I wanted to know at which biaxial strain in its plane the mean nearest-neighbour distance of HfSeS (single layer) reaches 2.5610 Å, within 0.0008 Å. I answered this with calculations using PBEsol in VASP. My runs can be set up at -1, -0.5, 0, +0.5 and +1 % and nowhere else.

A first calculation at 0 % gives 2.5682 Å. So far the value is too high. Since stretching a crystal usually moves its atoms apart, I moved to -0.5 %, which gives 2.5644 Å. A straight line through the two latest runs points to about -0.95 %. The nearest available setting is -1 %, where I obtained 2.5607 Å. With this result the search is finished, after three runs in total.